## Finding the right share of Cu replaced by Ag for a chosen lattice parameter a in CdCu2SnSe4 (I-42m)

The goal is a lattice parameter a of 8.432 Å for CdCu2SnSe4 (I-42m), give or take 0.010 Å. The question is what share of Cu replaced by Ag gets there. We use PBEsol calculations in VASP 6.6.1 to find out. Runs were possible at a fixed set of settings only. These were 0, 25, 50, 75 and 100 %.

At 25 %, the calculation gives 8.307 Å. The result is below the target. We need a second point to learn the direction. At 75 %, we get 8.434 Å. The value is within the tolerance. No further runs are needed.